The target is a band gap of 2.221 eV ± 0.060 eV. Among 10 crystals that contain lead, candidates are calculated one by one using PBE+D3(BJ) (PySCF). Input structures were relaxed with PBEsol in a separate step. The mean atomic mass of each candidate is known beforehand and listed below.

| candidate | mean atomic mass (u) |
|---|---|
| CsPbIBr2 (Imma) | 125.36 |
| KPbBr3 (Amm2) | 97.20 |
| CsPbIBr2 (P4/mmm) | 125.36 |
| CsPbI3 (cubic perovskite) | 144.16 |
| CsPbI3 (Amm2) | 144.16 |
| CsPbBr3 (Amm2) | 115.96 |
| CsPbI3 (Pnma) | 144.16 |
| CsKPb2Br6 (Amm2) | 106.58 |
| Cd3PbTe2Se2 (Cm) | 119.70 |
| Hg3PbTe2Se2 (Cm) | 152.76 |

The selection is guided by earlier results for crystals that contain lead: in these, the band gap mostly falls as the mean atomic mass rises.

The search starts with CsPbI3 (Amm2): 1.273 eV.

The value falls short of the target. Cd3PbTe2Se2, whose mean atomic mass is lower at 119.70 u, is calculated next. It gives 0.820 eV.

The value for Cd3PbTe2Se2 does not follow the expected dependence on mean atomic mass. The search proceeds with the remaining candidates. We need a higher value, so we move to a lower mean atomic mass. KPbBr3 has 97.20 u and gives 2.227 eV.

This is the crystal that was sought, and the search ends.